To find which of 11 crystals that contain arsenic reaches a Young's modulus of 72.95 GPa to within 3.00 GPa, candidates were calculated in turn using PET-MAD-S 1.6+D3(BJ) as implemented in UPET.

Earlier calculations give the mean nearest-neighbour distance for each candidate, as shown below.

<table>
<tr><th>candidate</th><th>structure</th><th>mean nearest-neighbour distance (Å)</th></tr>
<tr><td>In3As2P</td><td>P3m1</td><td>2.5852</td></tr>
<tr><td>Al3In3As2P4</td><td>Cm</td><td>2.4275</td></tr>
<tr><td>BiAsTe2Se</td><td>R3m</td><td>2.9117</td></tr>
<tr><td>Ga2In2SbAs2P</td><td>C2</td><td>2.4698</td></tr>
<tr><td>TiAsCl</td><td>P3m1</td><td>2.4894</td></tr>
<tr><td>SbAsTeSe2</td><td>P2/m</td><td>2.7570</td></tr>
<tr><td>SbAsTe2Se</td><td>Cm</td><td>2.8484</td></tr>
<tr><td>Al2SbAs</td><td>P-4m2</td><td>2.5260</td></tr>
<tr><td>Al2B3As2P3</td><td>Cm</td><td>2.0782</td></tr>
<tr><td>Al3GaAs3P</td><td>R3m</td><td>2.4130</td></tr>
<tr><td>SrCa2AsN</td><td>P4/mmm</td><td>2.5947</td></tr>
</table>

Earlier results for crystals that contain arsenic show that those with a larger mean nearest-neighbour distance mostly have a lower Young's modulus, and this trend guided the choice.

The first candidate is Al2B3As2P3, whose Young's modulus comes out as 192.96 GPa. Too high a value calls for a larger mean nearest-neighbour distance, so SbAsTeSe2, with 2.7570 Å, follows and gives 50.96 GPa. From the last two results, a linear estimate points to a mean nearest-neighbour distance of about 2.6519 Å. Among the crystals not yet calculated, SrCa2AsN lies nearest, at 2.5947 Å, and gives 116.92 GPa. The search ended without a match. Taken together, the results and the rule that guided the search place the sought crystal at a mean nearest-neighbour distance between 2.5947 Å and 2.7570 Å, yet none of the remaining candidates falls within that interval. The closest value obtained was that of SbAsTeSe2, at 50.96 GPa.